### Tuning the minimum optical phonon frequency of PbTiO3 (P4mm) by pressure

Calculations with PBE in Quantum ESPRESSO 7.5 were used to determine at which pressure the minimum optical phonon frequency of PbTiO3 (P4mm) came to 94.28 cm⁻¹, within 1.00 cm⁻¹. Only the settings 0, 4, 8 and 16 GPa were available for the runs.

Starting at 8 GPa, the first result was 67.69 cm⁻¹.

The value was too low. Since one run alone did not show which way to go, a second run followed at 0 GPa, giving 93.77 cm⁻¹.

This was within the tolerance, and the search ended there.